# Screening crystals that contain boron by mean nearest-neighbour distance

Among 11 crystals that contain boron, the one with a mean nearest-neighbour distance of 1.96 Å, within 0.03 Å, is sought. The mean nearest-neighbour distance is calculated for one candidate at a time, with HISS in the unnamed code. The candidates are listed below, with their known mean atomic mass.

| candidate | structure | mean atomic mass (u) |
|---|---|---|
| AlCu2BS4 | I-4 | 36.64 |
| BN | wurtzite | 12.41 |
| BN | zinc blende | 12.41 |
| B4As3P | Cm | 37.37 |
| Nb3B2 | P4/mbm | 60.07 |
| TiB | I4_1/amd | 29.34 |
| AlB3As2P2 | Fmm2 | 33.90 |
| B2AsN | P-4m2 | 27.64 |
| Hf3Nb3B4 | Amm2 | 85.74 |
| Co4BC | Fdd2 | 43.09 |
| Hf3B2 | P4/mbm | 111.42 |

Among crystals that contain boron, a higher mean atomic mass has mostly been found together with a larger mean nearest-neighbour distance. The choice of candidates is guided by this.

The first candidate is B2AsN. Its mean nearest-neighbour distance comes out as 1.76 Å. The value is too low. The next candidate, Nb3B2, has a higher mean atomic mass (60.07 u). For it, 2.22 Å is obtained. By a linear estimate, a mean atomic mass of about 41.74 u is needed. The closest remaining candidate is Co4BC (43.09 u). The result is 1.87 Å. The search ends without a match. From the results so far and the search rule, the wanted crystal should have a mean atomic mass between 43.09 u and 60.07 u. No untried candidate falls in this range. The closest result was obtained for Co4BC, at 1.87 Å.